**Screening crystals of two elements for a target density**

Among 13 crystals of two elements, we look for one whose density is 9.93 g/cm³, give or take 0.40 g/cm³, using r2SCAN in VASP to calculate one candidate after another.

What is known in advance is the mean atomic mass of each candidate, given in the following table.

```
candidate    structure  mean atomic mass (u)
K3Br        Cu3Au type                 49.30
SiS2            P2_1/c                 30.74
BBi           P6_3/mmc                109.89
CeO2              Immm                 57.37
CsBr         rock salt                106.41
BaH4              C2/m                 28.27
CsBr          P6_3/mmc                106.41
SnTe          P6_3/mmc                123.16
SiC               Cmm2                 20.05
Ta2Ga      cubic Laves                143.87
BeS           P6_3/mmc                 20.54
WSi2            P6_222                 80.00
AuSb         CsCl type                159.37
```

A pattern from earlier results for crystals of two elements helps here: those whose mean atomic mass is higher mostly have a density that is higher.

For CeO2, the first candidate, the result is 7.11 g/cm³.

The value falls short, which calls for a higher mean atomic mass. Next comes WSi2, with 80.00 u, and it yields 9.95 g/cm³.

That matches the target of 9.93 g/cm³ within the tolerance, so the search ends with this crystal.